The target is a formation energy of -1.3560 eV/atom ± 0.0400 eV/atom for Li4GeO4 (Cmcm). The share of O replaced by S is varied and each setting is evaluated with SevenNet-0+D3(BJ) in SevenNet 0.13.0. Calculations are available only at the following settings: 0, 12.5, 50 and 75 %.

An initial run at 0 % gives -2.1129 eV/atom. An extreme setting was tried first. Its result was too low, which leaves only the settings on one side of it. Of these, 50 % is run next and gives -1.5414 eV/atom. From a straight line through the last two runs, the target lies at about 66 %. The run at 75 %, the closest available setting, gives -1.3390 eV/atom. This meets the target of -1.3560 eV/atom within tolerance, and the search stops.